We look for a minimum optical phonon frequency of 39.5 cm⁻¹, within 2.0 cm⁻¹, among 10 crystals that contain indium. One crystal is calculated at a time. The method is PET-OMAD-S, and the program is UPET 0.3.1.

The table below lists the bulk modulus of each candidate. These values come from earlier calculations.

```
candidate  structure  bulk modulus (GPa)
In3AsP2         P3m1                  61
Sc5In2N7        Immm                 193
InBAsN           R3m                 116
GaInP2           R3m                  70
BaHfInSi2       Cmmm                  59
AgInTe2         R-3m                  55
In2CuAsS2      I-4m2                  64
InAuO2      P6_3/mmc                 132
InCuTe2         C2/m                  62
In7BAs8         Pmm2                  57
```

Candidates are chosen with one trend in mind. In earlier results for crystals that contain indium, those with a higher bulk modulus mostly show a higher minimum optical phonon frequency. Candidate one is In7BAs8. Its calculated minimum optical phonon frequency is 34.0 cm⁻¹. The value falls short of the target. The search moves to a higher bulk modulus. In2CuAsS2 has 64 GPa and gives 40.2 cm⁻¹. This crystal is the one that was searched for.